PBE calculations in VASP are used to find the pressure at which the lattice parameter c of NbVN2 (P3m1) equals 5.7190 Å to within 0.0007 Å. Runs are available at 0, 1.5, 3 and 6 GPa and at no other settings.

The search opens with a run at 0 GPa, which gives 5.7219 Å. The value obtained so far is too high. Since pressure usually shortens the lattice parameters, the next run uses 3 GPa, which gives 5.7149 Å. Fitting a straight line through the last two runs, we expect the target near 1.2 GPa. The closest setting available is 1.5 GPa, and there the result is 5.7187 Å. This is within the tolerance, so the search is complete.

The table below lists every run described above, in the order in which it was made.

| pressure (GPa) | c (Å) |
|---|---|
| 0 | 5.7219 |
| 3 | 5.7149 |
| 1.5 | 5.7187 |